Using VASP with PBEsol, we search for the pressure at which the mean nearest-neighbour distance of KHF2 (I4/mcm) comes to 1.5155 Å within 0.0040 Å. We can run calculations at 0, 4, 8 and 16 GPa, and at no other settings.

A first calculation at 0 GPa yields 1.5453 Å.

It is well established that pressure usually brings the atoms closer together. With the current value too high, the sensible next choice is 8 GPa, and it yields 1.4943 Å.

A linear estimate through the two most recent results points to about 4.7 GPa. At 4 GPa, the nearest setting available, we get 1.5148 Å.

At 4 GPa the result of 1.5148 Å is close enough to 1.5155 Å, so we stop here after three runs.